We look for a crystal with a density of 4.55 g/cm³, give or take 0.09 g/cm³, among 11 crystals of space group P3m1 that contain selenium. The density is computed for one candidate after another, with PBEsol in VASP.

We already have the mean atomic mass for all candidates, as listed below.

```
candidate   mean atomic mass (u)
Mg3HgSeS3                   56.1
BePbSeS                     81.8
Cu6Te2Se3S                  75.5
Pb2TeSe                    155.2
Cd3Se2S                     87.9
Zn3TeSe2                    80.3
MgPb2Se2S                  104.8
Cd8SeS7                     75.2
Zn4Te2SeS                   78.5
LaYSe3                      92.9
Cd2Hg2SeS3                 100.1
```

In earlier results for crystals of space group P3m1 that contain selenium, the ones whose mean atomic mass is higher mostly have a density that is higher, so the mean atomic mass is a useful guide here.

We start with Zn4Te2SeS, which gives a density of 5.36 g/cm³. The result is too high, so the next mean atomic mass should be lower. Mg3HgSeS3 has 56.1 u. It gives 3.86 g/cm³. From a straight line through the last two results, the target lies at a mean atomic mass of about 66.4 u. The best match left is Cd8SeS7, with 75.2 u, and it gives 4.95 g/cm³. No candidate left to try has a mean atomic mass between 56.1 u and 75.2 u, which is where the results so far and the search rule place the wanted crystal. The search therefore ends without finding it. For reference, the closest value was 4.95 g/cm³, for Cd8SeS7.